NiSi2 (fluorite): the pressure that gives an entropy at 298 K of 20.16 J/(K·mol of atoms) within 0.10 J/(K·mol of atoms) is sought. Each run uses PBEsol in VASP. Only 0, 4, 8, 12 and 16 GPa are open for calculation.

At 16 GPa the result is 18.92 J/(K·mol of atoms). Starting at an end of the range gave a value that was too low. That leaves settings on one side only. The next run uses 8 GPa and gives 20.13 J/(K·mol of atoms). This is within tolerance of the target, so the search ends.